The task was to find which of 13 crystals that contain indium has a minimum direct gap of 2.977 eV, within 0.100 eV. The minimum direct gap was calculated for one candidate at a time with LDA in Quantum ESPRESSO. The crystal structures had been relaxed with PBEsol beforehand. The candidates and their known mean atomic mass were as follows.

| candidate | mean atomic mass (u) |
|---|---|
| AlGaIn2S6 (P-6m2) | 51.87 |
| AlIn2BN4 (Pm) | 40.43 |
| InAlN2 (Pmn2_1) | 42.45 |
| ScInO3 (R3c) | 41.55 |
| Al2In3P5 (I-4m2) | 55.33 |
| YSc2In2N5 (R-3m) | 47.85 |
| GaIn2N3 (P-3m1) | 56.90 |
| AlGaIn2O6 (P-6m2) | 42.23 |
| NaIn2AgS4 (C2/m) | 61.09 |
| SrIn2P2 (P6_3/mmc) | 75.84 |
| Y2ScInN4 (C2/m) | 49.20 |
| ScAlIn2O6 (R3) | 39.76 |
| YInN2 (P-4m2) | 57.94 |

The choice was guided by earlier results for crystals that contain indium, among which a higher mean atomic mass mostly went with a smaller minimum direct gap.

1. The first candidate was Al2In3P5, with a minimum direct gap of 1.113 eV.
2. To bring the value up, a lower mean atomic mass was needed. ScAlIn2O6, at 39.76 u, was calculated and returned 2.945 eV.

This crystal matched the requirement, and the search ended after two runs.